## Search over share of Na replaced by K for a target mean nearest-neighbour distance of Na2S (antifluorite)

The share of Na replaced by K giving a mean nearest-neighbour distance of 2.940 Å ± 0.020 Å for Na2S (antifluorite) is sought. Runs are made with PBEsol in VASP. Runs are possible only at the following settings: 0, 37.5, 62.5, 87.5 and 100 %.

Run 1, at 62.5 %: 3.039 Å.

Above target. To learn the direction, 0 % is tried next: 2.814 Å.

The linear estimate is about 35 %. Nearest setting: 37.5 %. Result: 2.932 Å.

This meets the target of 2.940 Å within the tolerance. No further runs were made.